Using LDA in CP2K 2026.2, we search for the strain along [010] under uniaxial stress at which the band gap of Si4Ge (C2/m) lies within 0.01 eV of 0.41 eV. The calculations were done on structures relaxed beforehand with a separate method, PBE. We are restricted to the settings 0, +1, +2 and +3 %, and no other runs can be performed.

At 0 %, the starting point, the result is 0.58 eV. The value from the first run, made at an extreme setting, is too high. Because no setting lies further out on that side, the search must turn toward the others, and the next run, with +2 %, gives 0.41 eV. This falls within the tolerance, and with it the search ends after two runs in all.